At which biaxial strain in the (0001) plane does the band gap of ZnSnO3 (R3c) come to 0.911 eV, within 0.010 eV? I settle this with PBE+D3(BJ) calculations in SIESTA. The protocol allows runs at 0, +1, +2 and +3 % and at no other settings.

At 0 %, the first calculation yields 1.044 eV.

Because the starting setting was already at the edge of the range and its result was too high, the search can only move in one direction. I take +1 % and obtain 0.985 eV.

From a straight line through the last two results, I expect the target near +2.3 %. At +2 %, the nearest setting I can use, the result is 0.913 eV.

That meets the target of 0.911 eV within the tolerance, and the search ends after three runs.